Screening crystals of space group P-43m for a chosen longitudinal speed of sound

Which of 15 crystals of space group P-43m has a longitudinal speed of sound of 4.13 km/s, within 0.06 km/s? We calculate the longitudinal speed of sound one candidate at a time with Stillinger-Weber in LAMMPS 22 Jul 2025. Here is the volume per atom of each candidate, taken from earlier calculations.

```json
[
  {"candidate": "Zn3CdS4", "volume per atom (Å³)": 21.076},
  {"candidate": "Hg4Te3S", "volume per atom (Å³)": 31.349},
  {"candidate": "ZnCd3Te4", "volume per atom (Å³)": 32.518},
  {"candidate": "CdHg3Te4", "volume per atom (Å³)": 33.769},
  {"candidate": "Cd4Se3S", "volume per atom (Å³)": 26.954},
  {"candidate": "Zn3CdTe4", "volume per atom (Å³)": 29.683},
  {"candidate": "Zn3CdSe4", "volume per atom (Å³)": 23.898},
  {"candidate": "Hg4TeSe3", "volume per atom (Å³)": 29.476},
  {"candidate": "Cd3HgSe4", "volume per atom (Å³)": 27.802},
  {"candidate": "Zn4Te3Se", "volume per atom (Å³)": 26.892},
  {"candidate": "Cd4Te3S", "volume per atom (Å³)": 31.517},
  {"candidate": "ZnHg3Te4", "volume per atom (Å³)": 32.309},
  {"candidate": "Hg4Se3S", "volume per atom (Å³)": 27.354},
  {"candidate": "ZnHg3Se4", "volume per atom (Å³)": 26.735},
  {"candidate": "Cd4Te3Se", "volume per atom (Å³)": 32.327}
]
```

Earlier results for crystals of space group P-43m show that a larger volume per atom mostly goes with a lower longitudinal speed of sound. This guides the choice.

We start with Hg4Te3S, which gives 2.92 km/s.

This is too low, so we pick a crystal with a smaller volume per atom: ZnHg3Se4, at 26.735 Å³. It gives 3.31 km/s.

The value is below the target. We move to a smaller volume per atom and try Zn3CdSe4 (23.898 Å³), which gives 4.46 km/s.

Across three runs, the search did not reach its goal. The data and the guiding rule place the wanted volume per atom between 23.898 Å³ and 26.735 Å³. There is no untried candidate in that interval. The nearest value was 4.46 km/s, for Zn3CdSe4.